## A screen of crystals that contain aluminium for a chosen band gap

We search 10 crystals that contain aluminium for one with a band gap of 1.4 eV, within 0.1 eV, computing candidates one by one with rVV10 in VASP 6.6.1. All crystal structures used here come from an earlier relaxation with PBE.

For guidance, the known mean atomic mass of every candidate is listed here.

```
candidate   structure  mean atomic mass (u)
Ti2AlGa        P4/mmm                  48.1
Al3GaIn2N6       P31m                  38.7
AlFeCo2        P4/mmm                  50.2
AlGa3O6            Cm                  33.2
AlGaPN           Pmm2                  35.4
Al3InO6            Cm                  29.2
Sc4AlInN6        C2/m                  33.8
AlInP2            R3m                  50.9
AlGeAsSe       P4/mmm                  63.4
Sc3AlN4        I4/mmm                  27.2
```

Earlier results for crystals that contain aluminium show that those with a higher mean atomic mass mostly have a smaller band gap. This guides the choice of candidates.

1. For AlGa3O6, the first candidate, the result is 2.3 eV.
2. Above target, so we choose a higher mean atomic mass. Al3GaIn2N6 (38.7 u) gives 1.4 eV.

With this result, the crystal that was looked for is found after two runs.